## Target volume per atom among crystals of space group R-3

Among 14 crystals of space group R-3, the workflow seeks one with a volume per atom within 0.2 Å³ of 11.3 Å³, calculating the volume per atom with MACE-MPA-0 in MACE for one candidate at a time.

Known mean atomic mass for all candidates:

| candidate | mean atomic mass (u) |
|---|---|
| La2ScFeO6 | 47.46 |
| Ni5CuSe6 | 69.24 |
| CdSnS3 | 65.46 |
| Na2MgC2O6 | 17.30 |
| Ba2LaTaO6 | 69.05 |
| CaMgC2O6 | 18.44 |
| Ga3InO6 | 42.00 |
| La2MgSiO6 | 42.62 |
| CaSnB2O6 | 27.64 |
| Na2NbOsO6 | 42.51 |
| MgCdC2O6 | 25.67 |
| GeSn3O8 | 46.40 |
| Al10CoMo | 35.39 |
| NaAsF6 | 26.49 |

In earlier results on crystals of space group R-3, mean atomic masses and volumes per atom mostly rise together, a higher mean atomic mass going with a larger volume per atom. The search relies on this. Ba2LaTaO6 comes first and gives 16.6 Å³. Next, with a lower mean atomic mass: Ga3InO6 (42.00 u), giving 10.8 Å³. Linear estimate: mean atomic mass of about 44.33 u. Nearest remaining candidate: La2MgSiO6 (42.62 u), giving 11.3 Å³. This is the crystal being looked for. The search ends after three runs.